Search over biaxial strain in the (001) plane for a wanted density of InCuAgSn (Pm)

The biaxial strain in the (001) plane at which the density of InCuAgSn (Pm) reaches 8.311 g/cm³, within 0.006 g/cm³, was determined by calculations with PET-MAD-S 1.6 in UPET 0.3.1. Calculations are restricted to the settings -2.4, 0, +1.2 and +2.4 %, and no others can be run.

A value of 8.326 g/cm³ was obtained from the first run, at 0 %. It is known that stretching a crystal usually lowers its density. With the current value too high, the search was therefore moved to +2.4 %, where 8.284 g/cm³ was found. The last two runs, joined by a straight line, reach the target at about +0.9 %. The run at +1.2 %, the nearest available setting, gave 8.311 g/cm³. The target of 8.311 g/cm³ is met within the tolerance, so no further runs were needed.